At which strain along [001] under uniaxial stress does the volume per atom of Si3GeSn2 (Imm2) come to 25.21 Å³, within 0.02 Å³? We answer this with PBEsol calculations in SIESTA. Only the following settings can be computed: -1.6, -0.8, 0, +0.8 and +1.6 %.

We start at 0 %. The result is 25.13 Å³. The value so far is too low. We know that stretching a crystal usually gives it more volume. The next setting is therefore +0.8 %. It gives 25.21 Å³. This matches the target of 25.21 Å³ within the tolerance. The search ends after two runs.